We seek the share of B replaced by Al at which BP (zinc blende) attains a Young's modulus of 152.1 GPa to within 10.0 GPa, determining it through PBEsol calculations in Quantum ESPRESSO. In practice this question can only be addressed at 0, 25, 50, 75 and 100 %, since these are the only settings at which runs are possible.

A calculation at 100 % provides the starting value of 117.3 GPa.

A value that is too low at the very end of the range leaves only the settings on one side to be tried, and the search accordingly moved to 75 %, where the result was 146.1 GPa. This value is within the tolerance of the target, so no further runs were needed, and the search was complete after two runs.